Out of 11 crystals that contain indium, which has an effective electron mass of 0.17 mₑ, within 0.01 mₑ? I computed candidates one after another with r2SCAN in the unnamed code.

Earlier calculations give the band gap of each candidate:

| candidate | band gap (eV) |
|---|---|
| In2TeS2 (I4_1md) | 1.99 |
| Al2In3P5 (I-4m2) | 1.66 |
| Sc3Al3Ga2In3BN12 (P3) | 1.65 |
| Al2InB3SbAs5 (Cm) | 0.57 |
| Sc4Ga3InN8 (P2/m) | 1.22 |
| Al2Ga2InSb5 (R3m) | 0.40 |
| AlIn5N6 (P31m) | 0.61 |
| AlGaIn2Se6 (Cm) | 0.95 |
| ScInN2 (Imma) | 1.19 |
| Al2GaIn2As5 (R3m) | 0.63 |
| Al3GaInN5 (R3m) | 1.50 |

Among crystals that contain indium, those with a larger band gap have mostly had a larger effective electron mass in earlier results. That guides which candidate to try.

1. First candidate In2TeS2, result 0.25 mₑ.
2. Above the target. A smaller band gap is tried with Sc3Al3Ga2In3BN12 (1.65 eV), which gives 0.25 mₑ.
3. Since the value is too high, the next candidate is ScInN2, whose band gap is smaller (1.19 eV). Result: 0.16 mₑ.

That is the one, so no further candidates need to be checked.